Target: a mean nearest-neighbour distance of 1.40 Å ± 0.02 Å, among 10 crystals of space group R3m. Each mean nearest-neighbour distance is calculated individually with r2SCAN in VASP 6.6.1. Known values of the mean atomic mass for the candidates:

| candidate | mean atomic mass (u) |
|---|---|
| Nb3VC2N2 | 47.7 |
| Ga2In2AsP3 | 67.1 |
| NbMoCN | 53.7 |
| ZnHgSeS | 94.3 |
| SiGe9 | 68.2 |
| InAg3Au | 127.1 |
| HgPbTeS | 141.9 |
| Ga4SbAsP2 | 67.2 |
| ScGe3H3O6 | 27.8 |
| YVNi2Sn2 | 82.4 |

Earlier results for crystals of space group R3m show that those with a higher mean atomic mass mostly have a larger mean nearest-neighbour distance. This guides the choice of the next candidate.

The search begins with InAg3Au, whose mean nearest-neighbour distance is 2.90 Å.

The result is above the target. We move to a lower mean atomic mass and try ScGe3H3O6 (27.8 u), which gives 1.40 Å.

This crystal matches the target of 1.40 Å, and the search ends after two runs.